We want to find the pressure at which GeBi2Te2Se2 (R-3m) has a volume per atom of 26.82 Å³, within 0.10 Å³. To find it, we use calculations with MS-B86bl, carried out in VASP. Calculations are available only at the following settings: 0, 2, 4 and 6 GPa.

The first run, at 4 GPa, gives 25.94 Å³. The value so far is too low. Since pressure lowers the volume per atom, the next setting should lie on the side this indicates, so we try 2 GPa. It gives 26.81 Å³. With 26.81 Å³ at 2 GPa, the target of 26.82 Å³ is reached, after two runs in all.